To answer at which pressure the mean nearest-neighbour distance of ZnCu2GeSe4 (I-42m) reaches 2.3508 Å within 0.0030 Å, runs with PBEsol in GPAW are carried out. Within this work, runs are possible at 0, 2, 4 and 6 GPa and at no other settings.

At 0 GPa, the first run yields 2.3914 Å. It is known that pressure usually brings the atoms closer together. With the present value too high, the next run therefore uses 2 GPa, which yields 2.3700 Å. A straight line through the last two runs reaches the target at about 3.8 GPa. The nearest available setting is 4 GPa, and it gives 2.3513 Å. This meets the target: at 4 GPa, the result is 2.3513 Å, reached after three runs.